# Dependence of the electron affinity of SiGe (zinc blende) on thickness of a hydrogen-capped film with (110) faces

The aim is to find the thickness of a hydrogen-capped film with (110) faces at which the electron affinity of SiGe (zinc blende) reaches 2.891 eV, within 0.030 eV. This is determined by calculations with HSE06 in VASP. The crystal structures were relaxed beforehand with PBE, a different method from the one used for these values. The setting can take only the values 4, 5.9, 7.9 and 9.9 Å, and no others are available for calculation.

At 7.9 Å, the first run yields 3.058 eV. This value is too high, and a single run does not show which way to go. A second run is therefore made at 9.9 Å, giving 3.152 eV.

The last step went the wrong way, so the next run is made on the other side, at 5.9 Å. It gives 2.897 eV. This result lies within the tolerance, and the search ended.